Our goal is a density of 5.264 g/cm³ for NaInO2 (R-3m), within 0.009 g/cm³, and the setting we can change is the biaxial strain in the (0001) plane. We find it by running PBE calculations in VASP. Before we look for an answer, keep in mind that calculations can only be run at a fixed set of settings, namely 0, +0.8, +1.6 and +2.4 %.

As a starting point we choose 0 %, and the calculation gives 5.448 g/cm³.

Let us use what we know from physics. The current value is too high, and stretching a crystal usually lowers its density. That points us toward +1.6 %, and the calculation gives 5.325 g/cm³.

The last two runs define a straight line, and that line reaches the target near +2.39 %. The closest setting on offer is +2.4 %. It gives 5.266 g/cm³.

That result lies within the tolerance, and we can stop here. The search took three runs.